# Candidates for a given shear modulus from crystals of space group C2/m

Among 11 crystals of space group C2/m, which one has a shear modulus of 72.9 GPa? The tolerance is 5.0 GPa. Candidates are calculated one after another with PET-MAD-S 1.6 in UPET 0.3.1. For each candidate, the volume per atom is already available from earlier calculations. These values are collected in the following table.

| candidate | volume per atom (Å³) |
|---|---|
| Mg2ZnC3N6 | 10.8 |
| Sn2Pb2Te3Se | 32.5 |
| Y2ScInN4 | 13.3 |
| Cs2SiS4 | 32.2 |
| Zr4Hf3N7 | 11.9 |
| ScBP2 | 14.8 |
| TaReSi4 | 13.5 |
| Sn5PbTe6 | 33.0 |
| Sc4Te3Se | 24.2 |
| ZrTi4N5 | 10.1 |
| TiNbGa6 | 15.5 |

Among crystals of space group C2/m, a larger volume per atom mostly goes with a lower shear modulus. The search uses this rule to choose the next candidate.

The search begins with TaReSi4, which gives a shear modulus of 155.2 GPa. Too high, so we move to a larger volume per atom. The candidate is Sc4Te3Se, at 24.2 Å³. The calculation yields 34.0 GPa. This is too low. A crystal with a smaller volume per atom is next: TiNbGa6, with 15.5 Å³. It gives 73.1 GPa. This crystal fulfils the target of 72.9 GPa. The search is complete.